Adjusting biaxial strain in the (0001) plane to reach a target minimum direct gap for SiC (wurtzite)

This search looks for the biaxial strain in the (0001) plane at which the minimum direct gap of SiC (wurtzite) equals 4.21 eV within 0.03 eV. Each run is an r2SCAN calculation in GPAW. The workflow only runs at a fixed set of settings, so I can choose among -2, -1, 0, +1 and +2 % and no other values.

The first run, at 0 %, gives 4.49 eV. This is too high. To learn which way to move, I run a second point at +2 %, which gives 4.20 eV. With that, the target is met and no further runs are needed.